We look for a band gap of 0.24 eV, within 0.05 eV, among 8 crystals of space group Pmm2. The candidates are calculated one after the other with PBE+D3(BJ), run in Quantum ESPRESSO 7.5. A different method, PBE, was used to relax the structures first.

The table below gives the mean atomic mass of each candidate, which is known in advance.

```
candidate      mean atomic mass (u)
Al3In3Sb2AsP3                 69.73
Mg3HgSe2S2                    61.95
Al2InP3                       43.62
Zn3HgSe2S2                    77.35
CuAg2Sn                       99.50
Zn2Cd2TeSe3                   90.01
CuAg2Bi                      122.07
AuSn2SbO6                     65.21
```

A trend from earlier results guides the choice. Among crystals of space group Pmm2, those whose mean atomic mass is higher mostly have a band gap that is smaller.

1. First in line is Al3In3Sb2AsP3. The calculated band gap is 0.00 eV.
2. That is too low, so next we pick a crystal with a lower mean atomic mass: Mg3HgSe2S2, at 61.95 u. It gives 1.28 eV.
3. From the last two points, a straight line gives a mean atomic mass of about 68.27 u for the target. We pick AuSn2SbO6, whose mean atomic mass of 65.21 u is nearest, and obtain 0.44 eV.

Let us take stock. The results so far, combined with the rule that guided our choices, say that the crystal we seek should have a mean atomic mass between 65.21 u and 69.73 u. Checking the list of untried candidates, we find none in this range. The search therefore ends without a find. For comparison, the closest value seen across three runs was 0.44 eV, for AuSn2SbO6.